Aim of these runs: find the strain along [010] under uniaxial stress at which the transverse strain of NbMo3 (Cmmm) comes to 0.65 % within 0.06 %. Method: optB88-vdW, program: VASP. I can only run the calculations at -2, -1, +1 and +2 %.

Run 1, at -1 %, gives 0.32 %. A crystal that is stretched in one direction usually shrinks across it. With the current value too low, that points me to -2 %, and the run there gives 0.65 %. That is within the tolerance, so I stop here after two runs.